# On the strain along [100] under uniaxial stress at which GeSnO4 (Cmmm) attains a set mean nearest-neighbour distance

Target: a mean nearest-neighbour distance of 1.935 Å for GeSnO4 (Cmmm), within 0.002 Å, reached by adjusting the strain along [100] under uniaxial stress. Each run is a PET-MAD-S 1.6 calculation in UPET. Runs are restricted to the settings 0, +1.5, +3 and +4.5 %.

The search begins at 0 %, which gives 1.922 Å. The value so far is too low. Since stretching a crystal usually moves its atoms apart, +3 % was run next. It gave 1.946 Å. A linear estimate from the last two runs puts the target near +1.6 %. The closest setting available is +1.5 %, which gives 1.934 Å. The target of 1.935 Å is met within the tolerance. The search is complete after three runs.